## Target effective electron mass: a search over crystals of space group P-4m2 that contain phosphorus

We search 12 crystals of space group P-4m2 that contain phosphorus for an effective electron mass of 0.30 mₑ, within 0.01 mₑ. Each candidate is calculated in turn with PBEsol in VASP 6.6.1. For each candidate, the band gap from earlier calculations is shown in the table.

```
candidate   band gap (eV)
GaIn3P4               0.7
In6AsP5               0.4
Ga3CuP2S2             0.7
ScAlP2                0.9
RbCaInP2              0.8
Al3CuP2Se2            0.9
Al4As3P               1.2
Ga3CuP2Se2            0.4
B2SbP                 0.5
Al2SbP                0.5
RbMgInP2              0.9
CdSiP2                0.4
```

In earlier results for crystals of space group P-4m2 that contain phosphorus, band gap and effective electron mass mostly rise together. We pick candidates with this in mind.

A first calculation on RbMgInP2 gives 0.19 mₑ. To bring the value up, a crystal with a larger band gap is chosen. This is Al4As3P (1.2 eV), which gives 0.30 mₑ. This crystal matches the target. No further candidates are needed.